The question is which of 14 crystals that contain lead has a maximum zone-centre phonon frequency without LO shift of 626.96 cm⁻¹, within 20.00 cm⁻¹. The maximum zone-centre phonon frequency without LO shift is calculated for one candidate at a time with PBE in VASP. Earlier calculations provide the bulk modulus for all candidates, listed here.

<table>
<tr><th>candidate</th><th>bulk modulus (GPa)</th></tr>
<tr><td>CdPb3S4 (R-3m)</td><td>57.1</td></tr>
<tr><td>SnPbO3 (cubic perovskite)</td><td>145.6</td></tr>
<tr><td>RbPb2PBr2 (P-6m2)</td><td>27.2</td></tr>
<tr><td>Pb5Te4Se (C2/m)</td><td>39.9</td></tr>
<tr><td>Pb5SeS4 (Immm)</td><td>51.5</td></tr>
<tr><td>Ca3PbO (Pm-3m)</td><td>52.5</td></tr>
<tr><td>PbF2 (fluorite)</td><td>67.5</td></tr>
<tr><td>PbSb (rock salt)</td><td>42.4</td></tr>
<tr><td>Zn2PbN2 (P-3m1)</td><td>109.2</td></tr>
<tr><td>Pb2BrClF2 (P4mm)</td><td>35.1</td></tr>
<tr><td>TaAlPb2O6 (P4/mmm)</td><td>174.6</td></tr>
<tr><td>ZrHfPb2O6 (Cm)</td><td>123.8</td></tr>
<tr><td>SnPb3Se2S2 (Pmmm)</td><td>49.8</td></tr>
<tr><td>MgPb2SeS2 (Immm)</td><td>54.4</td></tr>
</table>

The choice is guided by earlier results for crystals that contain lead. In these, crystals with a higher bulk modulus mostly also have a higher maximum zone-centre phonon frequency without LO shift.

I start with Ca3PbO, which gives 267.75 cm⁻¹. Below target. The next choice is SnPbO3, with a higher bulk modulus of 145.6 GPa, giving 635.98 cm⁻¹. That matches the target of 626.96 cm⁻¹, and the search stops after two runs.